**Target strain normal to the plane for VInP2Br2 (P-6m2): search over biaxial strain in the (0001) plane**

The biaxial strain in the (0001) plane is sought at which VInP2Br2 (P-6m2) has a strain normal to the plane of 0.24 %, to within 0.02 %. The strain normal to the plane is calculated with PBE+D3(BJ) using GPAW 26.7.0. Runs can be performed at -1, -0.5, +0.5 and +1 %, and at no other setting.

At -0.5 %, the first run yields 0.12 %. It is known that a crystal that is stretched in a plane usually gets thinner across it. As the value was too low, the search moved to -1 %, and the result was 0.23 %. This meets the target within the tolerance. In total, two runs were needed.